### Finding the pressure that gives LaLuAl2O6 (P-3m1) a chosen lattice parameter c

For LaLuAl2O6 (P-3m1), the lattice parameter c should reach 11.4018 Å, give or take 0.0070 Å. The setting varied is the pressure, and each run uses r2SCAN in VASP. Runs are available only at the following settings: 0, 5, 10, 15 and 20 GPa.

At 15 GPa, the starting point, the result is 11.2942 Å. So far the result is too low. It is known that pressure usually shortens the lattice parameters, which points the search toward 10 GPa. That run gives 11.3305 Å. A linear estimate based on the last two runs suggests 0.2 GPa. Since 0 GPa is the nearest setting available, that is where the next run goes. It gives 11.4048 Å. This result is close enough to the target of 11.4018 Å, and the search stops after three runs.